Using r2SCAN in VASP, we look for the thickness of a film with (100) faces that brings the electron affinity of SnO2 (rutile) to 6.307 eV, with a tolerance of 0.010 eV. For the geometry, we relied on structures that had already been relaxed with PBEsol. The available settings are limited to 4.8, 7.1, 9.5 and 11.9 Å.

We start at 11.9 Å and get 6.380 eV. The value from the first run, made at one end of the range of settings, is too high. The remaining candidates all lie on one side of it. Taking 7.1 Å next, we get 6.206 eV. Since the runs at 7.1 Å and 11.9 Å bracket the target, the next run is at 9.5 Å, in between. The result is 6.308 eV. That is within the tolerance, so the search ends here.